Band gap across crystals of two elements: looking for a match

Using AM05 in Elk 10.4.9, I compute the band gap of one candidate after another among 8 crystals of two elements until one is at 2.3 eV to within 0.2 eV. The crystal structures had been relaxed with HSE06 before these calculations.

The mean atomic mass is already known for every candidate and is listed below.

```
candidate           mean atomic mass (u)
AlN (zinc blende)                   20.5
ScN (zinc blende)                   29.5
AlSb (zinc blende)                  74.4
GeTe2 (P4_12_12)                   109.3
SiTe2 (P4_12_12)                    94.4
CaF2 (fluorite)                     26.0
HfO2 (P4_2/nmc)                     70.2
SnO2 (rutile)                       50.2
```

From what I have seen before for crystals of two elements, the band gap tends to fall as the mean atomic mass rises. I pick candidates on that basis.

For AlN, the first candidate, the result is 3.2 eV.

That is too high, so next is a crystal with a higher mean atomic mass: ScN, at 29.5 u. It gives 2.4 eV.

The result for ScN, 2.4 eV, is close enough to 2.3 eV. That took two runs.